**The change in volume per atom of PdTe2 (CdI2 type) as the pressure is varied**

This section finds the pressure that gives PdTe2 (CdI2 type) a change in volume per atom of −9.680 %, within 0.400 %. All runs used PET-MAD-S 1.6 as implemented in UPET. Only 2, 4, 6 and 8 GPa are available as settings for the runs.

The first run, at 2 GPa, gives −4.040 %.

The result of the first run was too high. That run used a setting at the end of the range, so only one side was left to search. With 6 GPa, the value was −9.405 %. The search stops here, since the result matches −9.680 % within the tolerance.